For Ir (fcc), the lattice parameter a should reach 3.8491 Å, give or take 0.0020 Å. The setting varied is the share of Ir replaced by Rh, and each run uses PBE in VASP 6.6.1. Runs are available only at the following settings: 0, 25, 50 and 75 %.

The first run, at 0 %, gives 3.8721 Å. A first run at the edge of the range gave too high a value. There is nothing further out to try, so the search moves inward to 50 %, which yields 3.8491 Å. The result lies within the tolerance, and the search is finished.